We ask at which strain along [0001] under uniaxial stress the band gap of Sc2InN3 (P-3m1) reaches 2.06 eV, within 0.01 eV, and answer with HSE06 calculations in VASP 6.6.1. A relaxation with r2SCAN precedes these calculations and fixes the structures. Runs are available at -2, -1, 0, +1 and +2 % and at no other setting.

Our first run uses 0 % and returns 2.14 eV. The result is too high. One point does not fix the direction, so we test -2 %, which yields 2.22 eV. Drawing a straight line through the last two results places the target near +2.0 %. We take +2 %, the nearest setting we can use, and obtain 2.03 eV. From the last two runs, a linear estimate puts the target at about +1.4 %. The run at +1 %, the nearest available setting, returns 2.08 eV. Settings +1 % and +2 % are neighbours, and their results enclose the target of 2.06 eV. Neither result lies within the tolerance, so the search stops without a match. The nearest result belongs to +1 % (2.08 eV), and a straight line between the two reaches 2.06 eV at roughly +1.4 %.